The shear strain between [11-20] and [1-100] required for a target band gap of RbLuSe2 (R-3m)

Which shear strain between [11-20] and [1-100] gives RbLuSe2 (R-3m) a band gap of 1.98 eV, within 0.01 eV? Runs with PBE in VASP settle the question. Calculations are available only at the following settings: 0, +2.25, +4.5 and +6.75 %.

Starting at +4.5 %, the value comes out as 1.91 eV. This is too low, and one run does not show which way to go. A second run at 0 % gives 2.04 eV. A straight line through the last two runs reaches the target at about +2.1 %. The nearest available setting, +2.25 %, gives 1.98 eV. The target of 1.98 eV is thus met within the tolerance, and the search stops here.